### Search over biaxial strain in the (100) plane for a target minimum direct gap of Sb2Se3 (Pnma)

For Sb2Se3 (Pnma), the biaxial strain in the (100) plane is sought at which the minimum direct gap equals 0.720 eV to within 0.006 eV. The runs were made in the unnamed code with rVV10. The choice of setting is confined to -3, -2, -1 and 0 %, as runs cannot be performed anywhere else.

A first run was made at 0 %, giving 0.758 eV.

The first run was made at an end of the available range, and the value obtained was too high. Only settings on one side therefore remain, and −1 % is used next. A value of 0.737 eV is obtained.

A straight line through the last two runs reaches the target at about −1.8 %. The nearest available setting, −2 %, was run next and gave 0.708 eV.

The search is concluded without a suitable setting being found. The target, 0.720 eV, falls between the results for −2 % and −1 %, but both lie outside the tolerance. The best result is 0.708 eV, obtained with −2 %, and the target would be reached at about −1.6 % by linear interpolation.